### Search over biaxial strain in the (0001) plane for the target mean nearest-neighbour distance of InGaZnO4 (R3m)

For InGaZnO4 (R3m), the biaxial strain in the (0001) plane is varied until the mean nearest-neighbour distance equals 1.9855 Å within 0.0009 Å. Each run is a PBEsol calculation in VASP 6.6.1. Only the settings -2.4, -1.2, 0, +1.2 and +2.4 % can be run.

Starting at +1.2 %, the calculation gives 1.9899 Å. The current value is too high. Since stretching a crystal usually moves its atoms apart, the next run uses -1.2 %. It gives 1.9795 Å.

From a straight line through the two latest results, the target falls at roughly +0.2 %. The closest available setting is 0 %. It yields 1.9849 Å. The result meets the target of 1.9855 Å within tolerance. The search ends after three runs.